This search sought the biaxial strain in the (0001) plane giving TiSi2C3 (P3m1) a mean nearest-neighbour distance of 1.891 Å, within 0.003 Å. All runs used PBEsol with VASP. Runs were possible only at -4.5, -3, -1.5 and 0 %.

The search started at 0 %, which gave 1.910 Å. The value so far was too high. Since stretching a crystal usually moves its atoms apart, the next run used -1.5 %, which gave 1.898 Å. A linear estimate from the last two runs put the target near -2.4 %. The run at -3 %, the closest setting available, gave 1.883 Å. Results for the neighbouring settings -3 % and -1.5 % fell on either side of 1.891 Å, both outside the tolerance, so no setting was found. Interpolating linearly gave about -2.2 %. The closest run was -1.5 %, with 1.898 Å.

The table below records every run from this study in the order it was carried out.

```
strain (%)  mean nearest-neighbour distance (Å)
0                                         1.910
-1.5                                      1.898
-3                                        1.883
```